## Finding the strain along [110] under uniaxial stress at which BaZrO3 (cubic perovskite) reaches a chosen minimum direct gap

Using SIESTA with vdW-DF-cx, several runs were made to find the strain along [110] under uniaxial stress at which BaZrO3 (cubic perovskite) has a minimum direct gap of 3.268 eV, allowing a difference of 0.010 eV. It should be kept in mind that runs are possible only at -2.4, -1.6, -0.8 and 0 %.

The value at -1.6 %, the first setting tried, is 3.204 eV.

Because the result is too low and the direction is not yet known, a second run is made at -2.4 %. This gives 3.133 eV.

A linear estimate from the last two runs gives about -0.88 %. The next run is therefore made at -0.8 %, the nearest available setting, and gives 3.270 eV.

This is within the tolerance of the target, so the search ends here.